For Li3PS4 (I-42m), which share of S replaced by Se gives a Young's modulus of 32.9 GPa? Within 0.4 GPa is close enough. Calculations with LDA in the unnamed code will tell. Bear in mind that the runs are limited to 25, 50, 75 and 100 %.

We start at 75 %. The result is 27.6 GPa. That is too low. A second point is needed to see the trend. At 50 % the value is 29.8 GPa. A linear estimate from the last two points puts the target near 15 %. We run at 25 %, the closest setting on offer, and get 33.0 GPa. This meets the target of 32.9 GPa. We stop here.

The table below lists every run described above, in the order in which they were made.

```json
[
  {"share replaced (%)": 75, "Young's modulus (GPa)": 27.6},
  {"share replaced (%)": 50, "Young's modulus (GPa)": 29.8},
  {"share replaced (%)": 25, "Young's modulus (GPa)": 33.0}
]
```